At which strain along [100] under uniaxial stress does the band gap of Al4SbAs2P (Pmm2) reach 1.330 eV, within 0.010 eV? You answer this with HSE06@PBE calculations in GPAW 26.7.0. The structures come from an earlier relaxation with PBEsol, not with the method used here. You can run the calculation only at 0, +0.8, +1.6 and +2.4 %.

At 0 %, the first calculation yields 1.300 eV. Since the first run sits at an end of the available range and falls short of the target, the search continues on the one side that is left. The next run uses +0.8 % and gives 1.349 eV. The target of 1.330 eV lies between the results for 0 % and +0.8 %, which are neighbours among the available settings. Neither result falls within the tolerance, so the search ends without a match. The closest is +0.8 % with 1.349 eV, and linear interpolation puts the target at about +0.49 %.